At what share of Cu replaced by Ag does the distance to the site's neighbours of LuInCu2 (Heusler) come to 2.9160 Å, within 0.0005 Å? Calculations with PBE in VASP 6.6.1 answer this. The available settings are limited to 0, 6.25, 12.5 and 25 %.

The first run, at 25 %, gives 2.9252 Å. The first run already used a setting at one end of the range, and its result came out too high. That leaves only the settings on one side, so the next run uses 12.5 %, which gives 2.9157 Å. This is close enough to the target, and no further runs are needed. To hit 2.9160 Å exactly, interpolation between the runs suggests a setting of about 12.89 %.